## Searching sheets that contain sulfur for a given density of states near the Fermi level

Which of these 10 sheets that contain sulfur has a density of states near the Fermi level of 0.18 states/eV per atom, within 0.04 states/eV per atom? We calculate the density of states near the Fermi level one candidate at a time with PBE+D3(BJ) in VASP 6.6.1.

For each candidate, the mean nearest-neighbour distance is already known from earlier calculations, as listed here.

| candidate | form | mean nearest-neighbour distance (Å) |
|---|---|---|
| NiPS3 | 2 layers | 2.122 |
| Ni2TeS | 4 layers | 2.318 |
| Hf2TaSeS5 | single layer | 2.511 |
| CdSnS3 | 3 layers | 2.567 |
| TaMo2SeS5 | single layer | 2.427 |
| CoSO | 2 layers | 2.025 |
| Hf2TeSe2S | single layer | 2.635 |
| HfNbS4 | single layer | 2.491 |
| Ta2PdSe2S4 | 2 layers | 2.434 |
| NbSO | turned 180°, O over Nb | 2.217 |

For sheets that contain sulfur, earlier results point to a pattern: when the mean nearest-neighbour distance is larger, the density of states near the Fermi level is mostly lower. We choose candidates with that in mind.

For CoSO, the first candidate, the density of states near the Fermi level is 1.17 states/eV per atom. Too high. We move to a larger mean nearest-neighbour distance and take CdSnS3, with 2.567 Å, which gives 0.26 states/eV per atom. Drawing a line through the last two points, the target sits near a mean nearest-neighbour distance of 2.615 Å. Hf2TeSe2S comes closest with 2.635 Å and gives 0.20 states/eV per atom. The search ends with Hf2TeSe2S at 0.20 states/eV per atom, after three runs.